The aim is to find the biaxial strain in the (001) plane that brings the volume per atom of TiPtSn (half-Heusler) to 19.7 Å³, within 0.1 Å³. We answer this with PBEsol in VASP 6.6.1. The available settings are limited to -3, -1.5, 0, +1.5 and +3 %.

The first run, at 0 %, gives 19.4 Å³.

We know that stretching a crystal usually gives it more volume. As the present value is too low, the search continues with +3 % and obtains 20.0 Å³.

The last two runs define a straight line that meets the target at about +1.5 %. We therefore calculate at +1.5 %, the nearest option, which gives 19.7 Å³.

This lies within the tolerance of the target, and the search ends here.